Task: set the pressure so that the lattice parameter a of MnFeNiPt (Pmmm) is 3.6152 Å, within 0.0010 Å. Method: PBEsol. Program: GPAW 26.7.0. Runs are possible only at 0, 1.5, 3 and 4.5 GPa.

The first run, at 0 GPa, gives 3.6428 Å. Result so far: too high. From physics, pressure usually shortens the lattice parameters. The search therefore continues with 3 GPa, which gives 3.6248 Å.

From the last two runs, a straight line puts the target at about 4.6 GPa. At 4.5 GPa, the closest setting, the run gives 3.6157 Å. This matches 3.6152 Å within the tolerance. The search stops after three runs.